# Searching crystals of three elements for a target effective electron mass

We search 16 crystals of three elements for an effective electron mass of 0.42 mₑ, within 0.08 mₑ, calculating one candidate at a time with AM05 in VASP. The geometries come from an earlier relaxation with r2SCAN.

For each candidate, the minimum direct gap is already known from previous calculations:

\begin{tabular}{lr}
\hline
candidate & minimum direct gap (eV) \\
\hline
HfWO5 (C2) & 2.418 \\
Zn4Te3S (Cm) & 0.682 \\
TlAgS (Pnma) & 0.398 \\
Cd4Te3S (Cm) & 0.371 \\
Ga2HgSe4 (I-4) & 0.980 \\
CaSeO4 (I4\_1/a) & 3.684 \\
SiGeO4 (P-42\_1m) & 3.166 \\
Mg4Te3S (Cm) & 1.910 \\
Ge4SnTe5 (Cm) & 0.486 \\
In2HgS4 (I-4) & 1.182 \\
Ga2HgS4 (I-4) & 1.648 \\
Li3SbS4 (I-43m) & 1.888 \\
CaMoO4 (I4\_1/a) & 3.379 \\
GaInP2 (P3m1) & 0.636 \\
Al2HgS4 (I-4) & 2.163 \\
Au3PS3 (R3c) & 1.842 \\
\hline
\end{tabular}

Earlier results for crystals of three elements show that those with a larger minimum direct gap mostly have a larger effective electron mass. This guides the choice among the candidates.

1. For GaInP2, calculated first, the result is 0.09 mₑ.
2. To raise the result, we choose In2HgS4, whose minimum direct gap of 1.182 eV is larger. The calculation gives 0.17 mₑ.
3. The last two results, joined by a straight line, reach the target at a minimum direct gap of about 2.888 eV. Next comes SiGeO4, the closest left at 3.166 eV, which gives 0.36 mₑ.

That settles the search: this crystal is the one wanted.